At what pressure does the volume per atom of Si7Sn (R3) reach 18.20 Å³, within 0.06 Å³? Calculations with PBEsol in VASP answer this. For this search, the available settings are 0, 1.5, 3, 4.5 and 6 GPa. Values in between cannot be calculated.

First try: 0 GPa. This gives 19.19 Å³. Our value is too high. Because pressure lowers the volume per atom, the search moves toward 1.5 GPa. That run gives 18.85 Å³.

Draw a straight line through the last two results. It hits the target at about 4.4 GPa. We run the nearest setting, 4.5 GPa, and get 18.23 Å³. This is within the tolerance. The search ends.